We ask at which pressure the density of AlB3N4 (C2/m) reaches 2.548 g/cm³, within 0.030 g/cm³. We answer this with PBE+D3(BJ) calculations in VASP 6.6.1. Calculations are available only at 0, 2, 4 and 6 GPa.

The first run, at 0 GPa, gives 2.466 g/cm³.

The result to date is too low. The next step follows from the fact that pressure raises the density. Setting 2 GPa gives 2.610 g/cm³. Between 0 GPa and 2 GPa, two neighbouring settings, the result passes the target of 2.548 g/cm³. Both results lie outside the tolerance. With 2.610 g/cm³, 2 GPa is the closer of the two. The target would be reached at roughly 1.1 GPa on a straight line.